Searching films that contain calcium for a target surface energy

Which of 12 films that contain calcium has a surface energy of 2.0 J/m², to within 0.1 J/m²? Calculations with r2SCAN+rVV10 in the unnamed plane-wave code, one candidate at a time, answer this.

From previous calculations, the mean nearest-neighbour distance of each candidate is as follows.

| candidate | crystal structure | film | mean nearest-neighbour distance (Å) |
|---|---|---|---|
| Ca2PbO4(010) | Pbam | 19.8 Å | 2.205 |
| CaSnO3(11-20) | R-3 | 8.3 Å | 2.072 |
| Ca3Ag3SbAs2(10-10) | P-62m | 12.5 Å | 2.785 |
| CaClF(11-20) | P6_3/mmc | 3.9 Å | 2.371 |
| CaF2(110) | fluorite | 9.4 Å | 2.296 |
| Ca2PtO4(100) | Pbam | 5.7 Å | 2.066 |
| Sr2Ca2BiSbO(100) | I4mm | 11.9 Å | 2.739 |
| Ca4P2O(100) | I4/mmm | 6.8 Å | 2.505 |
| SrCaCu2P2(11-20) | P-3m1 | 8.0 Å | 2.468 |
| Ca4As2O(100) | I4/mmm | 11.2 Å | 2.546 |
| BaSrCa2Sb2O(100) | I4mm | 12.0 Å | 2.759 |
| Ca2SnO4(100) | Pbam | 8.6 Å | 2.120 |

In earlier work on films that contain calcium, the surface energy has generally been lower where the mean nearest-neighbour distance is larger, so we pick candidates with that in mind.

Starting with Ca2PtO4(100), the result is 2.2 J/m². Since the value is too high, a crystal with a larger mean nearest-neighbour distance comes next. That is Ca2PbO4(010), at 2.205 Å, and it yields 1.4 J/m². The linear estimate from the last two results is a mean nearest-neighbour distance of about 2.101 Å. The closest remaining candidate is Ca2SnO4(100), at 2.120 Å, which gives 2.0 J/m². The result meets the target of 2.0 J/m², so this is the crystal we wanted.